A crystal with a given transverse speed of sound among crystals of four elements

Which of 9 crystals of four elements has a transverse speed of sound of 3.20 km/s, within 0.08 km/s? The transverse speed of sound is calculated one candidate at a time with r2SCAN in VASP. For each candidate, the mean atomic mass is known in advance. The values are:

```
candidate,structure,mean atomic mass (u)
In3CuP2Te2,P-4m2,90.64
Ba2AlOsO6,Fm-3m,58.79
YSc2InN4,R-3m,43.71
Ba2AlOsSe6,Fm-3m,96.57
Ba2AlOsS6,Fm-3m,68.42
Ba2MnTeO6,Fm-3m,55.32
AlGaPN,Pmn2_1,35.42
NbPbAsO6,P312,52.34
Ga4SeC2S,I-4,51.74
```

Earlier data on crystals of four elements show a trend. A higher mean atomic mass mostly comes with a lower transverse speed of sound.

1. A first calculation on In3CuP2Te2 gives 2.25 km/s.
2. To bring the value up, a crystal with a lower mean atomic mass is chosen. This is Ba2AlOsS6 (68.42 u), which gives 2.61 km/s.
3. The value is below the target, so we pick a lower mean atomic mass. Ba2MnTeO6 has 55.32 u and gives 3.23 km/s.

This meets the target of 3.20 km/s. The search ends here.